## A target lattice parameter b among crystals of space group F222

Task: pick out, from 9 crystals of space group F222, one with a lattice parameter b of 8.314 Å (within 0.010 Å). The lattice parameter b comes from r2SCAN runs in GPAW, one crystal per run. The mean atomic mass of each candidate is known in advance. Here it is.

\begin{tabular}{lr}
\hline
candidate & mean atomic mass (u) \\
\hline
TiTaSi2Ge2 & 71.7 \\
NbMoSi2Ge2 & 65.0 \\
TaSiGe & 93.9 \\
TiVSi2Ge2 & 50.0 \\
TiSiGe & 49.5 \\
TiNbGe4 & 71.9 \\
ZrTiSi4 & 41.9 \\
TiNbSi2Ge2 & 57.0 \\
GaIn3Te2Se2 & 103.4 \\
\hline
\end{tabular}

Among crystals of space group F222, a higher mean atomic mass mostly goes with a larger lattice parameter b. We use this to choose the next candidate.

Our first choice is TiNbSi2Ge2. The calculation gives 8.495 Å. That is too high. So we pick a crystal with a lower mean atomic mass: TiVSi2Ge2, whose mean atomic mass is 50.0 u. It gives 8.316 Å. So this crystal is the one sought. We stop here.